I want to know at which share of O replaced by H the lattice parameter b of CaCu2O3 (Pmmn) reaches 9.95 Å, within 0.01 Å. I answer this with PET-OMat-S calculations in UPET. The available runs cover 0, 4.17, 8.33 and 16.67 % and nothing in between.

Starting at 0 %, I obtain 10.17 Å. My first run used a setting at one end of the available range, and the value came out too high. That left only the settings on one side. I ran 4.17 % next, and it gave 10.13 Å. I go further in the same direction, to 8.33 %, and obtain 10.02 Å. Since the last step fell short, I continue to 16.67 % and get 9.96 Å. This result meets the target within the tolerance, and four runs were enough.